In this exercise we look among 12 crystals of space group P4/mmm that contain fluorine for one with a volume per atom of 17.471 Å³, within 0.500 Å³. The volume per atom is calculated for one candidate at a time with PBE in Quantum ESPRESSO. Below you find the mean atomic mass of each candidate, taken as known before the search starts.

```
candidate   mean atomic mass (u)
CsLiCoF4                    39.3
Rb2BaZnF6                   48.8
CsLiF2                      44.5
LiAuF2                      60.5
YH2F                        27.5
NaCuF2                      31.1
LiCuF2                      27.1
LiAgF2                      38.2
CsLiZnF4                    40.2
Cs4RbBr2F3                  83.4
K2NaScF6                    26.0
CsKF2                       52.5
```

Since earlier results for crystals of space group P4/mmm that contain fluorine show that those with a higher mean atomic mass mostly have a larger volume per atom, we let the mean atomic mass guide our choice.

We begin the search with Rb2BaZnF6, obtaining a volume per atom of 21.351 Å³.

Since we are above the target, the next candidate should have a lower mean atomic mass. We choose LiAgF2, whose mean atomic mass is 38.2 u, and get 13.761 Å³.

From the last two results, a linear estimate gives a mean atomic mass of roughly 43.4 u. Among the candidates left, CsLiF2 is nearest with 44.5 u. The result is 22.034 Å³.

A straight line through the last two results puts the target at a mean atomic mass of about 41.0 u. Of the candidates left, CsLiZnF4 is closest, at 40.2 u. It gives 17.158 Å³.

The calculation for CsLiZnF4 gives 17.158 Å³, within the tolerance, so we stop here after four runs.